The question is which of 13 films that contain arsenic has an ionisation energy of 5.45 eV, to within 0.02 eV. We answer it with LDA calculations in VASP, one candidate at a time. The table below lists the band gap of each candidate from earlier calculations.

```
candidate          crystal structure                     film  band gap (eV)
Al2AsP(11-20)                    R3m                    9.9 Å           0.79
InAgAsI(11-20)                   R3m                    8.6 Å           1.23
GaBSbAs(11-20)                   R3m                    7.6 Å           0.50
AlGa4As5(010)                     Cm                    4.0 Å           1.52
AlIn4As2P3(11-20)                R3m                    6.2 Å           0.44
In3AsP2(110)                       –  12 Å, As at the surface           0.92
Al5SbAs3P(11-20)                 R3m                    8.1 Å           0.87
Ga3AsP2(100)                   I-4m2                    3.9 Å           1.64
Ga3As2N(11-20)                  P3m1                    3.7 Å           2.05
SrAgAs(11-20)               P6_3/mmc                    4.4 Å           0.59
Ga2SbAs(11-20)                     –   8 Å, As at the surface           1.14
B3SbAs2(100)                    Imm2                    3.5 Å           0.94
GaInAsN(11-20)                   R3m                    7.4 Å           0.53
```

In earlier results for films that contain arsenic, the ionisation energy is mostly higher where the band gap is larger. This guides which candidate we examine next.

We start with SrAgAs(11-20), whose ionisation energy comes out at 4.04 eV. Being below the target, this points to a crystal with a larger band gap, and Ga3As2N(11-20), at 2.05 eV, yields 5.74 eV. The straight line through the last two results meets the target at a band gap of about 1.80 eV, so Ga3AsP2(100), with 1.64 eV, comes next. It gives 5.45 eV. This crystal therefore matches the target of 5.45 eV, and the search stops after three runs.